What we set out to find was the share of La replaced by Y that brought the density of LaAlO3 (cubic perovskite) to 6.619 g/cm³ within 0.060 g/cm³, using PBEsol calculations in VASP. Only the settings 0, 25, 50, 75 and 100 % are admissible for the calculations.

The first run, at 100 %, gave 5.476 g/cm³.

That first run, at the outermost setting, gave a value that was too low. Nothing lay past it, so we went the other way to 50 %, and the result was 6.072 g/cm³.

We drew a straight line through the last two points, which hit the target near 4 %. We ran at 0 %, the closest setting we had, and got 6.622 g/cm³.

This result was close enough to the target of 6.619 g/cm³, and the search ended after three runs.